Candidates: 14 crystals that contain silicon. The mean nearest-neighbour distance of each is calculated in turn with CHGNet 0.3.0 in the chgnet package until one reaches 1.8256 Å within 0.0300 Å.

Each candidate's mean atomic mass is available in advance, as listed:

| candidate | structure | mean atomic mass (u) |
|---|---|---|
| Si3Ge2Sn | P3m1 | 58.04 |
| ZrIr2MoSi2 | Pmc2_1 | 104.63 |
| VCoSi | Pnma | 45.99 |
| SiGe7 | Amm2 | 67.06 |
| HfTiSi2Ge2 | F222 | 71.30 |
| ZrHfTi2Si4Ge4 | C222 | 64.03 |
| CoNi2Si6 | Immm | 38.31 |
| TiPtSi | half-Heusler | 90.34 |
| Si2C | C2/m | 22.73 |
| HfVSiC | R3m | 67.38 |
| ZrHfTiSiO8 | I-4m2 | 39.47 |
| Zr3Mn8Si | P3m1 | 61.77 |
| LaCoSi | P4/nmm | 75.31 |
| SiSn | P6_3mc | 73.40 |

Guide for crystals that contain silicon: a higher mean atomic mass mostly means a larger mean nearest-neighbour distance, according to earlier results.

1. First run: LaCoSi, giving 2.5836 Å.
2. Since the value exceeds the target, Si2C is chosen next for its lower mean atomic mass of 22.73 u. Result: 1.8191 Å.

The target of 1.8256 Å is met by this crystal, and the search stops here.